**A screen of crystals that contain niobium by bulk modulus**

The aim is to find, among 10 crystals that contain niobium, a crystal whose bulk modulus is 251.24 GPa to within 3.00 GPa. Candidates were calculated one after another using PET-MAD-S 1.6 in UPET 0.3.1.

For each candidate, the volume per atom has already been calculated. These values are collected below.

```
candidate       structure  volume per atom (Å³)
TaNb3Ru4             Cmmm                 15.85
TaNbMoSi6              P2                 13.96
TaNbAsP                Pm                 16.65
Ta3Nb               Fm-3m                 18.18
Nb4CN2             I4/mmm                 12.27
NbAlRu               Amm2                 15.46
TaNbW2Si6Ge2           Pc                 14.29
Hf2Ti3NbN6           C2/m                 10.50
Ta2NbWO8             Imm2                 11.62
NbRu2         cubic Laves                 15.37
```

Earlier results for crystals that contain niobium show that those with a larger volume per atom mostly have a lower bulk modulus. This tendency guides the choice of the next candidate.

For TaNbAsP, the first candidate, the calculated bulk modulus is 163.79 GPa.

The next candidate is Ta2NbWO8, selected for its smaller volume per atom of 11.62 Å³, since the previous value was too low. Its result is 249.14 GPa.

Since the value is within the tolerance, this crystal is identified as the one sought, and no further candidates need to be examined.